The target was a minimum direct gap of 0.35 eV, within 0.08 eV, among 13 crystals of space group R3m that contain bromine. Calculations used PBE in GPAW 26.7.0, one candidate at a time. Values of mean nearest-neighbour distance for all candidates were available from earlier calculations and are tabulated below.

| candidate | mean nearest-neighbour distance (Å) |
|---|---|
| Y2ZnP2Br2 | 2.5745 |
| KAgIBr | 3.0986 |
| NaAgIBr | 2.9720 |
| Y2MgP2Br2 | 2.6359 |
| CuAgIBr | 2.5997 |
| NaAgBrCl | 2.8498 |
| AlAuAsBr | 2.4259 |
| LiAgIBr | 2.8548 |
| GaCuAsBr | 2.4252 |
| LiCuHBr | 1.9571 |
| Cs2GaTlBr3F3 | 2.6724 |
| CsLiBrCl | 2.9933 |
| Mg2AsBr | 2.5803 |

The choice of candidates followed a trend seen in earlier results for crystals of space group R3m that contain bromine: where the mean nearest-neighbour distance was larger, the minimum direct gap was mostly larger as well. The first candidate was KAgIBr, with a calculated minimum direct gap of 2.20 eV. Too high. A smaller mean nearest-neighbour distance was sought, and CuAgIBr, at 2.5997 Å, gave 0.65 eV. A straight line through the last two results put the target at a mean nearest-neighbour distance of about 2.5031 Å. Of the remaining candidates, Y2ZnP2Br2 came nearest (2.5745 Å) and gave 0.27 eV. The match was found here, after three runs.